A crystal with a maximum gap near the Fermi level of 1.085 eV, within 0.100 eV, was sought among 10 point defects in crystals that contain silicon. The maximum gap near the Fermi level was calculated for one candidate after another with r2SCAN in the unnamed plane-wave code.

For each candidate the distance to the site's neighbours was known beforehand from earlier calculations, as shown in the following table.

```
candidate   crystal structure                      defect  mean distance to neighbours (Å)
Zn2Si2As3P                 C2  Ge-doped, cell of 32 atoms                             2.40
ZnCu2SiSe4             Pmn2_1                    12.5% Cd                             2.64
Si3Ge4                   Imm2   P-doped, cell of 28 atoms                             2.42
ZrSiC2                   P3m1   N-doped, cell of 48 atoms                             2.01
Si2GeO6                    C2                    12.5% Ga                             1.82
SiGeO4                   Cmmm   B-doped, cell of 48 atoms                             1.97
BaSi2                    Pnma  Mg-doped, cell of 24 atoms                             2.68
MgSiN2                 Pna2_1                    6.25% Se                             2.34
Si3Ge5Sn2                  C2  Sb-doped, cell of 30 atoms                             2.66
Cu2SiS3                    Cc   B-doped, cell of 36 atoms                             1.97
```

The candidates were chosen with the help of earlier results for point defects in crystals that contain silicon, in which a larger distance to the site's neighbours mostly goes together with a smaller maximum gap near the Fermi level. A value of 2.595 eV was obtained for MgSiN2 with 6.25% Se, the first candidate. Too high a result was obtained, and the next candidate, ZnCu2SiSe4 with 12.5% Cd, was picked for its larger distance to the site's neighbours of 2.64 Å. Its result is 0.901 eV. Too low, so the search moved to a smaller distance to the site's neighbours, choosing P-doped Si3Ge4 at 2.42 Å. It gave 0.473 eV. Against the rule of thumb, P-doped Si3Ge4 took the result further from the target. Evidently the distance to the site's neighbours is not the only thing that matters, and the search went on. To bring the result up, Ge-doped Zn2Si2As3P was taken next, as its distance to the site's neighbours of 2.40 Å is smaller. It gave 1.146 eV. The target of 1.085 eV is met within the tolerance, so this crystal is the one that was sought.